Matching a required transverse speed of sound within crystals of space group Pm

Among 10 crystals of space group Pm, we look for one whose transverse speed of sound equals 3.009 km/s within 0.080 km/s. UPET calculates the transverse speed of sound at the PET-OMat-S level for one candidate at a time. Earlier calculations supply the volume per atom for every candidate. The table collects these values.

| candidate | volume per atom (Å³) |
|---|---|
| ZrTi3Si3Ge | 16.0 |
| Ni3PdRu4Si4 | 12.6 |
| VCo8Si2Ge | 11.0 |
| Hf4Ti3IrSi8 | 15.9 |
| Ga3In3SbAs4P | 27.2 |
| MgZnCd2S4 | 23.9 |
| Ni2CuAg3Sn2 | 16.2 |
| Co2Pd2SiGe | 13.1 |
| Zn2Cd2Te2SeS | 28.7 |
| CuAg5Sn2 | 18.7 |

Earlier results for crystals of space group Pm show that a larger volume per atom mostly goes with a lower transverse speed of sound. This guides the choice of the next candidate.

The first calculation, for CuAg5Sn2, returns a transverse speed of sound of 1.309 km/s.

The result falls short of the target. We move to a smaller volume per atom and take VCo8Si2Ge (11.0 Å³), which yields 3.425 km/s.

The linear estimate from the last two results points to a volume per atom near 12.5 Å³. We take Ni3PdRu4Si4 (12.6 Å³), the nearest of those left, and get 2.995 km/s.

The result lies within the tolerance, so this is the crystal we look for, found after three runs.